Which of these 12 crystals that contain cadmium has a band gap of 1.122 eV, within 0.070 eV? We calculate the band gap with PBE in Quantum ESPRESSO, one candidate at a time. The crystal structures were relaxed beforehand with a different method, PBEsol.

To guide the search we use the mean atomic mass, already known for each candidate and listed below.

<table>
<tr><th>candidate</th><th>structure</th><th>mean atomic mass (u)</th></tr>
<tr><td>Cd2TeSe</td><td>P3m1</td><td>107.85</td></tr>
<tr><td>CdHgSeS</td><td>Pmm2</td><td>106.01</td></tr>
<tr><td>CsYCdN2</td><td>P-4m2</td><td>72.45</td></tr>
<tr><td>Zn3CdSe4</td><td>P-43m</td><td>78.05</td></tr>
<tr><td>CdHgS2</td><td>R3m</td><td>94.28</td></tr>
<tr><td>Zn3CdS4</td><td>Pm</td><td>54.60</td></tr>
<tr><td>Cd2SeS</td><td>R-3m</td><td>83.96</td></tr>
<tr><td>Cd3Ni4Si3</td><td>Pm</td><td>65.63</td></tr>
<tr><td>Cd2Hg6Te6SeS</td><td>R3m</td><td>144.06</td></tr>
<tr><td>Nb2Cd2O7</td><td>Fd-3m</td><td>47.51</td></tr>
<tr><td>Zn2CdHgSe4</td><td>P3m1</td><td>94.96</td></tr>
<tr><td>VInCd2O6</td><td>C2/m</td><td>48.66</td></tr>
</table>

Among crystals that contain cadmium, a higher mean atomic mass has mostly gone with a smaller band gap in earlier results. This tells us where to look first.

We begin with Zn3CdS4, which gives 1.815 eV. Since we are above the target, we move to a higher mean atomic mass. The candidate is Zn3CdSe4 (78.05 u), and it gives 1.076 eV. This result agrees with 1.122 eV within the tolerance, and the search ends with this crystal after two runs.